Using r2SCAN in the unnamed plane-wave code, we went through 11 films with (110) faces one candidate at a time, looking for one with an electron affinity of 1.1 eV, within 0.1 eV. Each candidate's band gap is already available from earlier calculations, and we list these values here.

| candidate | crystal structure | film | band gap (eV) |
|---|---|---|---|
| MgZnTe2(110) | – | 11 Å, Te at the surface | 2.54 |
| SiGe(110) | zinc blende | 13.9 Å, H-capped | 1.15 |
| Rb2Se(110) | antifluorite | 11.5 Å | 2.01 |
| BSbO4(110) | I4_1/amd | 4.4 Å | 2.09 |
| KNaSe(110) | half-Heusler | 10.3 Å | 2.36 |
| AlN(110) | zinc blende | 15.6 Å | 3.29 |
| CuCl(110) | zinc blende | 7.5 Å | 1.96 |
| Cd2SeS(110) | P4/mmm | 5.5 Å | 1.11 |
| YTaO4(110) | C2/c | 9.5 Å | 4.43 |
| HgTe(110) | zinc blende | 11.5 Å | 0.62 |
| ZnCdO2(110) | P4/mmm | 4.6 Å | 0.43 |

Earlier results for films with (110) faces show that those with a larger band gap mostly have a smaller electron affinity, and we use this to guide the choice among them.

For KNaSe(110), the first candidate, we obtain 1.5 eV. To bring the result down, we pick a crystal with a larger band gap, namely MgZnTe2(110) (2.54 eV), and obtain 3.2 eV. The result for MgZnTe2(110) moved away from the target, against the rule of thumb, so the band gap is not all that matters here. We continue the search. Being above the target, this calls for a candidate with a larger band gap. YTaO4(110), at 4.43 eV, gives 1.1 eV. The result falls within the tolerance, so this is the crystal the search was after.